The aim is to find the strain along [11-20] under uniaxial stress at which the density of GaP (wurtzite) reaches 4.05 g/cm³, within 0.01 g/cm³. This is determined by calculations with vdW-DF-C09 in SIESTA. Calculations are available only at the following settings: -1.2, 0, +1.2 and +2.4 %.

A first calculation at +1.2 % gives 4.01 g/cm³.

It is known that stretching a crystal usually lowers its density. As the value was too low, the search moved to 0 %, and the result was 4.04 g/cm³. This is within the tolerance, and the search was stopped after two runs.